### Screening crystals that contain bismuth for a target mean nearest-neighbour distance

The aim here is to find which of 16 crystals that contain bismuth has a mean nearest-neighbour distance of 2.09 Å within 0.04 Å, calculating the mean nearest-neighbour distance with SevenNet-0+D3(BJ) in SevenNet for one candidate at a time. For every candidate, the table below gives the mean atomic mass, which was known beforehand.

```
candidate           mean atomic mass (u)
NbBiO4 (P2/c)                         61
BiF3 (Pnma)                           66
PrBiTe2Cl2 (P4mm)                    113
Ba2TaBiO6 (R-3)                       76
Bi3SbS6 (R3m)                         94
LaSc3Bi2O9 (Cm)                       56
LiBiO3 (R-3)                          53
Bi4BrCl3O4 (Amm2)                     91
NaTi2BiO6 (Fm-3m)                     42
Bi4Sb2Te9 (C2/m)                     149
Bi4Sb2Te5Se (P3m1)                   150
CsRbBi2F8 (P2/m)                      66
Bi2Sb2Te3S3 (R3m)                    114
CsLiBi2O6 (R32)                       65
Bi3As5O12 (P1)                        60
BaSrNbBiO6 (I-4)                      62
```

The choice of candidates was guided by a trend seen earlier for crystals that contain bismuth: where the mean atomic mass is higher, the mean nearest-neighbour distance is mostly larger as well.

1. The first candidate is Bi4Sb2Te9, whose mean nearest-neighbour distance comes out as 3.06 Å.
2. To bring the value down, the search moves to a lower mean atomic mass and takes BiF3 (66 u), which gives 2.40 Å.
3. Since the result lies above the target, the next candidate has a lower mean atomic mass. It is LiBiO3, at 53 u, and it gives 2.11 Å.

This is the crystal that was sought, and the search ends here.